Calculations with PET-OMat-S, performed in UPET 0.3.1, are used to determine the share of Th replaced by Y at which the lattice parameter c of ThP2 (Pnma) equals 9.4997 Å to within 0.0080 Å. Calculations are available only at the following settings: 0, 25, 50, 75 and 100 %.

The initial setting is 50 %. This gives 9.5196 Å.

This is above the target, and a single run does not show in which direction to move. A second run is therefore made at 75 %, giving 9.6459 Å.

Since the last change led away from the target, 25 %, on the other side, is tried next and gives 9.4776 Å.

The search ends without a setting that satisfies the tolerance. Between the neighbouring settings 25 % and 50 % the result passes the target of 9.4997 Å, but neither is close enough. The best available is 50 %, at 9.5196 Å. Linear interpolation places the target at about 38 %.